Which of the 9 crystals of space group R-3m has a maximum zone-centre phonon frequency without LO shift of 111.6 cm⁻¹, give or take 20.0 cm⁻¹? I checked one candidate at a time with PET-MAD-S 1.6 calculations in UPET 0.3.1. I have listed the volume per atom for every candidate below, as known from earlier calculations.

```
candidate   volume per atom (Å³)
GaBiN2                    12.779
CuAgCl2                   18.610
Ge2Sn2Se3S                24.165
SrHgTe2                   33.155
HgPbTe2                   31.696
BaAu4S6                   33.155
Mg6As3P                   22.895
LiSbTe2                   28.282
ZrTa4C5                   11.471
```

Among crystals of space group R-3m, a larger volume per atom has mostly gone with a lower maximum zone-centre phonon frequency without LO shift in earlier results. That steered which candidate I picked next.

Starting with CuAgCl2, I got a maximum zone-centre phonon frequency without LO shift of 222.8 cm⁻¹. With the result too high, Ge2Sn2Se3S came next because of its larger volume per atom (24.165 Å³). It gave 223.4 cm⁻¹. With Ge2Sn2Se3S, the value went the wrong way despite the rule of thumb. The volume per atom evidently isn't the whole story. With the result too high, LiSbTe2 came next because of its larger volume per atom (28.282 Å³). It gave 211.2 cm⁻¹. To bring the value down, I chose SrHgTe2, with a larger volume per atom of 33.155 Å³, and it gave 126.2 cm⁻¹. That matches the target of 111.6 cm⁻¹, so the search among the crystals ended here after four runs.